The task is to find, among 11 crystals of space group P6_3/mmc, a crystal whose volume per atom is 15.1 Å³ within 0.9 Å³. I run r2SCAN in the unnamed code for one candidate after another. The mean atomic mass of each candidate is already known and listed below.

```
candidate	mean atomic mass (u)
GaSe	74.3
Ti3AlC2	32.4
Cd	112.4
Ni2Si	48.5
Cs	132.9
BiSe2	122.3
HfH3	45.4
MgO	20.2
Mn	54.9
Zn2W	104.9
SnSe	98.8
```

Among crystals of space group P6_3/mmc, earlier results show that a higher mean atomic mass mostly comes with a larger volume per atom. So I use the mean atomic mass to decide which candidate to try.

1. I begin the search with BiSe2 and obtain 28.5 Å³.
2. Too high. The next candidate should have a lower mean atomic mass, so I pick Zn2W (104.9 u), which gives 14.8 Å³.

So this crystal is the one I wanted, and I stop here.